Runs in SevenNet with SevenNet-0 are used to find the pressure at which the mean nearest-neighbour distance of Co4Si3Ge (P2_1) comes to 2.3250 Å, to within 0.0010 Å. The choice is restricted to 0, 2.5, 5, 7.5 and 10 GPa.

Starting at 0 GPa, the value comes out at 2.3308 Å. 5 GPa is tried next because the value so far is too high and pressure usually brings the atoms closer together. The result is 2.3200 Å.

A straight line through the two latest points meets the target at roughly 2.7 GPa. Next is 2.5 GPa, the nearest available, giving 2.3255 Å. The result is within the tolerance. The search is complete after three runs.